### Adjusting the biaxial strain in the (0001) plane to reach a target volume per atom in Sc2GaInO6 (P-3m1)

For Sc2GaInO6 (P-3m1), we want to find the biaxial strain in the (0001) plane at which the volume per atom comes to 12.238 Å³, within 0.030 Å³. We answer this with calculations using MACE-MPA-0+D3(BJ) in MACE 0.3.16. To answer this, we work with a short list of settings: -1.6, -0.8, 0, +0.8 and +1.6 %. No other settings can be used for the runs.

To start, we run the calculation at +0.8 %. It gives 12.486 Å³. At this point the result is too high. Here a basic fact helps us: stretching a crystal usually gives it more volume. Following it, we choose 0 % for the next run and obtain 12.355 Å³. A linear estimate from the last two runs puts the target at about -0.71 %. The nearest setting we can use is -0.8 %, which gives 12.221 Å³. That result lies within the tolerance, and we can stop here. The search took three runs.